Strain along [0001] under uniaxial stress as a control on the transverse strain of LaAl2Ge2 (P-3m1)

This search targets a transverse strain of −0.3 %, within 0.1 %, for LaAl2Ge2 (P-3m1). The variable is the strain along [0001] under uniaxial stress, and PBE calculations in CP2K supply each value. Runs are available at -2, -1, +1 and +2 % and at no other settings.

Starting at −2 %, we find 0.7 %. The value so far is too high. Since a crystal that is stretched in one direction usually shrinks across it, the search moves to −1 %, which gives 0.3 %.

The two most recent runs define a straight line that meets the target at about +0.5 %. The run at +1 %, the nearest available setting, gives −0.3 %. With this result inside the tolerance, the search concludes.